At what pressure does the density of Ca2GeO4 (I4/mmm) reach 4.54 g/cm³, to within 0.02 g/cm³? This is answered with a series of r2SCAN calculations in the unnamed plane-wave code. The permitted settings are fixed at 0, 5, 10 and 15 GPa, and no other values can be requested.

Starting at 0 GPa gives a value of 4.42 g/cm³. Because pressure raises the density and the current value is too low, the workflow selects 10 GPa as the next setting. It returns 4.68 g/cm³.

The last two runs, joined by a straight line, point to about 4.6 GPa. Running at the nearest available setting, 5 GPa, gives 4.55 g/cm³. The result is close enough to 4.54 g/cm³, and the search stops here after three runs.

The following table records each of the runs in turn, from first to last.

```
pressure (GPa)  density (g/cm³)
0                          4.42
10                         4.68
5                          4.55
```